### Locating the biaxial strain in its plane at which Hf4TiSe10 (single layer) attains a prescribed minimum direct gap

For Hf4TiSe10 (single layer), the aim is to find the biaxial strain in its plane at which the minimum direct gap comes to 0.559 eV within 0.010 eV. Calculations with r2SCAN, carried out in VASP 6.6.1, settle the matter. The search is confined to the settings -1, 0, +1 and +2 %, since these are the only ones at which a run can be made.

A first calculation at 0 % yields 0.475 eV. This is too low, and since a single run does not show which way to go, a second run is made at +1 %. It gives 0.556 eV. With this value inside the tolerance, the search comes to an end.